## Crystals that contain oxygen: selection by density

This report covers a search among 13 crystals that contain oxygen for a density of 6.296 g/cm³ within 0.300 g/cm³. Each candidate is calculated separately with PET-MAD-S 1.6 in UPET. Values of mean atomic mass, available for all candidates, are given in the following table.

| candidate | structure | mean atomic mass (u) |
|---|---|---|
| ZrSnO4 | P-4m2 | 45.66 |
| Na2O | rutile | 20.66 |
| WGe2SnO8 | Cmm2 | 47.98 |
| ReMoO6 | P2_1/m | 47.27 |
| NaLaZr2O6 | P4/mmm | 44.03 |
| Hf2WMoO10 | Cm | 56.91 |
| ScIn3O6 | R3 | 48.54 |
| SnO2 | Pbcn | 50.24 |
| HfWO4 | I-4m2 | 71.05 |
| MgHg2O3 | P-3m1 | 78.91 |
| LiCNO | R3m | 12.24 |
| LiMoO2 | R-3m | 33.72 |
| Hf3GeO8 | Pmmm | 61.34 |

In earlier results for crystals that contain oxygen, mean atomic masses and densities mostly moved in the same direction: a higher mean atomic mass, a higher density. This trend guides the selection here.

Starting with MgHg2O3, the calculated density is 10.376 g/cm³.

Too high. Moving to a lower mean atomic mass, ScIn3O6 (48.54 u) is calculated and yields 6.460 g/cm³.

This crystal meets the target, and no further candidates need to be checked.